Adjusting thickness of a film with (11-20) faces to reach a chosen band gap in Zn2TeSe (P3m1)

Goal for Zn2TeSe (P3m1): find the thickness of a film with (11-20) faces that gives a band gap of 1.933 eV, to within 0.050 eV. Runs are done in VASP 6.6.1 at the PBEsol level. The available settings are 4.1, 6.2, 8.3 and 10.3 Å, and no others can be run.

The first setting tried is 10.3 Å, which gives 1.643 eV.

Too low on the first run, which already used an extreme setting. The remaining choices all lie on one side. Trying 8.3 Å: 1.937 eV. Target reached, and the search ends after two runs.